The task in this entry is to find the strain along [110] under uniaxial stress at which the band gap of ZrO2 (P4_2/nmc) comes to 3.889 eV, with a tolerance of 0.010 eV. I use PBEsol in VASP. Only the settings 0, +1, +2 and +3 % are open to calculation.

A first calculation at 0 % yields 3.978 eV. The first run used a setting at one end of the available range, and its result was too high. Only the settings on one side of it are left, so I run +2 % next. It gives 3.789 eV.

A straight line through the last two runs reaches the target at about +0.9 %. The nearest setting available is +1 %, which gives 3.887 eV. The result falls inside the tolerance, and I stop the search at this point.